**Selecting by refractive index from a set of crystals that contain antimony**

Calculations with PBE+D3(BJ) in VASP, one candidate at a time, are used to find which of 9 crystals that contain antimony has a refractive index of 2.121, within 0.040.

We start from known values. The minimum direct gap of each candidate has been calculated before, and the table shows the results.

```
candidate,structure,minimum direct gap (eV)
SbPO4,P2_1/m,4.31
BSb,zinc blende,2.66
InSbI3Cl3,P3,2.03
SbAsI6,R3,1.89
Sb2IBrO2,P4mm,1.64
AgSbBr4,P2/m,1.40
GaSbI3Cl3,P3,1.81
SbCl3,R-3,3.35
SbOF,P2_1/c,2.97
```

Among crystals that contain antimony, a larger minimum direct gap mostly goes with a lower refractive index, according to earlier results. This helps us choose the next candidate.

1. A calculation for SbAsI6 comes first and yields 2.854.
2. Since the value is too high, we look for a larger minimum direct gap. SbCl3, at 3.35 eV, gives 1.881.
3. A straight line through the last two results puts the target at a minimum direct gap of about 2.99 eV. Of the remaining crystals, SbOF comes nearest (2.97 eV), and it gives 2.111.

Since this crystal meets the target, the search is finished after three runs.